We search 11 crystals of two elements for a net spin moment per atom of 0.34 μB, within 0.03 μB. One candidate is calculated at a time, with BEEF-vdW in VASP 6.6.1.

For each candidate, the density of states near the Fermi level is known from earlier calculations. The table shows these values.

```
candidate           DOS within 0.2 eV of the Fermi level (states/eV per atom)
Ti3Cu4 (I4/mmm)                                                         0.508
CrB2 (P6/mmm)                                                           0.710
VO2 (rutile)                                                            0.536
CoNi2 (CdI2 type)                                                       1.265
VCo2 (Immm)                                                             1.480
FeCo (CsCl type)                                                        0.786
Ti3Co4 (I4/mmm)                                                         1.058
Ni2Pt (CdI2 type)                                                       1.586
CoNi (WC type)                                                          1.109
VO2 (P4_2/mnm)                                                          0.538
CoPt3 (Cu3Au type)                                                      1.391
```

The choice follows a trend seen in earlier results for crystals of two elements. When the density of states near the Fermi level is higher, the net spin moment per atom is mostly larger too. We start with CrB2. It gives 0.43 μB. The result is above the target. Next is VO2 (P4_2/mnm), whose density of states near the Fermi level is lower, at 0.538 states/eV per atom. It gives 0.33 μB. This is the crystal the search looked for.